Target: an electron affinity of 4.43 eV, within 0.04 eV, among 11 films that contain gallium. Candidates are calculated sequentially with PBE in Quantum ESPRESSO.

Values of band gap from earlier calculations are available for all candidates:

\begin{tabular}{lrrr}
\hline
candidate & crystal structure & film & band gap (eV) \\
\hline
GaAl3N4(11-20) & P3m1 & 4.7 Å & 1.8 \\
GaIn2As2P(11-20) & P3m1 & 4.2 Å & 1.7 \\
Ga2InSb2P(11-20) & P3m1 & 6.5 Å & 0.5 \\
Ga5SbAs4(11-20) & R3m & 6.2 Å & 0.3 \\
Ga2AsP(100) & Pmn2\_1 & 4.0 Å & 1.9 \\
AlGa2In2As5(11-20) & R3m & 6.3 Å & 0.4 \\
AlGa2As2P(11-20) & P3m1 & 8.0 Å & 1.2 \\
Al3GaPN3(11-20) & P3m1 & 8.2 Å & 1.0 \\
GaInSbAs(100) & Pmm2 & 19.7 Å & 0.2 \\
LiGaO2(110) & P4/mmm & 4.2 Å & 1.2 \\
AlGa2N3(11-20) & P3m1 & 4.8 Å & 1.3 \\
\hline
\end{tabular}

The search draws on a trend seen in earlier results for films that contain gallium, where a larger band gap mostly comes with a smaller electron affinity. The search starts with Ga5SbAs4(11-20). Its electron affinity comes out at 4.60 eV. Too high. The next choice is Ga2InSb2P(11-20), whose band gap of 0.5 eV is larger, and it yields 4.46 eV. That matches the target within the tolerance, and the search stops.